Matching a set formation energy within a group of crystals of space group C2/m

We look among 16 crystals of space group C2/m for a formation energy of -0.960 eV/atom within 0.100 eV/atom, calculating one candidate after another with LDA in VASP. The table lists the mean nearest-neighbour distance of every candidate, as known from earlier calculations.

| candidate | mean nearest-neighbour distance (Å) |
|---|---|
| HfTi2 | 2.8112 |
| TaCr5N6 | 1.9912 |
| Hf2CN | 2.2348 |
| NiCu | 2.4168 |
| Ge3Sn | 2.4947 |
| Zr6CN5 | 2.2637 |
| GeSnSeS3 | 2.4588 |
| CsK4 | 4.3420 |
| WMoSi4 | 2.5805 |
| NiRu | 2.5011 |
| Y6InBN8 | 2.0540 |
| Co3Pd4 | 2.4980 |
| Ba2YTaO6 | 2.1468 |
| Sc2Ti2O7 | 1.8586 |
| Mg3Al4 | 2.9094 |
| CsK2Cl3 | 3.1924 |

Among crystals of space group C2/m, a larger mean nearest-neighbour distance has mostly gone with a higher formation energy in earlier results, and the choice follows this. NiCu comes first and yields 0.018 eV/atom. Too high. Next is TaCr5N6, whose mean nearest-neighbour distance is smaller (1.9912 Å). Result: -0.975 eV/atom. The answer is TaCr5N6, at -0.975 eV/atom, found in two runs.